We ask at which biaxial strain in the (110) plane the mean nearest-neighbour distance of K2HgO2 (I4/mmm) reaches 2.22 Å, within 0.01 Å, and answer this with calculations using PBE in SIESTA 5.4.2. We restrict the runs to -3, -2, -1 and 0 %, and no intermediate settings are computed.

The first run, at 0 %, gives 2.28 Å. The current result is too high, and stretching a crystal usually moves its atoms apart. The next run therefore uses −1 % and yields 2.26 Å. A linear estimate places the target at about −3.0 %. Taking the nearest available setting, −3 %, we obtain 2.22 Å. This meets the target of 2.22 Å within the tolerance, so no further runs are needed.

The table below lists every run described above, in the order in which it was made.

| strain (%) | mean nearest-neighbour distance (Å) |
|---|---|
| 0 | 2.28 |
| −1 | 2.26 |
| −3 | 2.22 |